At which biaxial strain in the (010) plane does the mean nearest-neighbour distance of GaCuO2 (Cmc2_1) reach 1.9017 Å, within 0.0010 Å? To answer this, we ran rev-vdW-DF2 calculations in VASP. The available runs cover 0, +1.5, +3 and +4.5 %, and nothing in between or beyond.

A first calculation at 0 % comes out at 1.8881 Å. The value so far is too low. Since stretching a crystal usually moves its atoms apart, the next setting to try is +1.5 %, which gives 1.8941 Å. A linear estimate from the last two runs points to about +3.4 %. We use +3 %, the closest setting available, and get 1.9016 Å. It is within the tolerance, so the search is done after three runs.